Using PBEsol in the unnamed code, the phonon-limited resistivity at 300 K is calculated for one candidate after another, in order to find which of 11 crystals of three elements reaches 55.26 μΩ cm within 1.00 μΩ cm. The values of Fermi velocity from earlier calculations are collected in the following table.

\begin{tabular}{lrr}
\hline
candidate & structure & mean Fermi velocity (×10⁵ m/s) \\
\hline
Al2CoCu & Heusler & 5.606 \\
Al2NiCu & Heusler & 10.219 \\
ZrHf2N & Cmmm & 3.926 \\
HfNbN & P3m1 & 3.587 \\
In2CuAg & P-3m1 & 10.423 \\
WMoN2 & P3m1 & 3.711 \\
AlCu2Ag & P-3m1 & 7.985 \\
W2SiC & P-6m2 & 4.887 \\
AgAu2Sn & P4/mmm & 10.121 \\
LuZrN2 & R-3m & 8.403 \\
HfTiB2 & P4/mmm & 6.154 \\
\hline
\end{tabular}

Among crystals of three elements, the phonon-limited resistivity at 300 K has in earlier results mostly fallen as the Fermi velocity rises, and the search is guided accordingly.

1. The search begins with Al2NiCu. Its phonon-limited resistivity at 300 K is calculated to be 5.70 μΩ cm.
2. The result lies below the target. The next choice is therefore WMoN2, whose Fermi velocity of 3.711 ×10⁵ m/s is lower. Its result is 55.72 μΩ cm.

This crystal therefore satisfies the condition, and the search ends after two runs.